## Screening crystals of space group P-3m1 by minimum direct gap

Question: which of 9 crystals of space group P-3m1 reaches a minimum direct gap of 0.370 eV, within 0.040 eV? I answer it one calculation at a time, with r2SCAN+rVV10 in VASP. All structures had been relaxed with rev-vdW-DF2 first. I already have the mean atomic mass for each candidate. It is listed here:

| candidate | mean atomic mass (u) |
|---|---|
| GeBi4Te7 | 150.15 |
| Lu2Ge2O5 | 63.91 |
| WMoS4 | 68.01 |
| Sc2Ge2Se5 | 70.00 |
| HfSnS4 | 70.91 |
| GeBi2Sb2Te7 | 135.61 |
| Sc2Ge2S5 | 43.94 |
| Sc2Ge2Te5 | 97.02 |
| Sc2Ge2O5 | 35.02 |

I rely on a trend seen in earlier results for crystals of space group P-3m1: a higher mean atomic mass usually means a smaller minimum direct gap.

I begin with Sc2Ge2Te5 and get a minimum direct gap of 0.739 eV.

The result is above the target, so the next pick has a higher mean atomic mass. That is GeBi2Sb2Te7, with 135.61 u, and it gives 0.375 eV.

So this is the one, and I stop here.